# Search over the strain along a shortest lattice vector under uniaxial stress for a target minimum direct gap of WSeS (single layer)

To locate the strain along a shortest lattice vector under uniaxial stress giving a minimum direct gap of 1.73 eV (within 0.01 eV) for WSeS (single layer), a series of r2SCAN calculations was run in VASP. The grid of settings comprised 0, +1, +2 and +4 % only.

Starting at 0 %, we obtained 1.78 eV. Since the result from the extreme setting used first was too high, all remaining candidates lay on one side of it. The run with +1 % followed and yielded 1.72 eV. This agreed with the target of 1.73 eV within the tolerance, and no more runs were needed after two runs. An interpolation of the results indicated that exactly 1.73 eV would be obtained at roughly +0.83 %.